### Finding the strain along [0001] under uniaxial stress that gives Zn5CdS6 (R3m) the wanted minimum direct gap

This memo describes a search for the strain along [0001] under uniaxial stress at which Zn5CdS6 (R3m) has a minimum direct gap of 1.609 eV, within 0.009 eV. Each run is a calculation with PBEsol in VASP 6.6.1. Calculations can be run only at the following settings: -1, 0, +1 and +2 %.

At 0 %, the first calculation gives 1.562 eV.

That is below the target, but one point does not tell which way to go. A run at +2 % gives 1.439 eV.

Drawing a straight line through the last two results gives about −0.8 % for the target. The closest setting that can be run is −1 %. It gives 1.614 eV.

That result is close enough to 1.609 eV, and the search stops.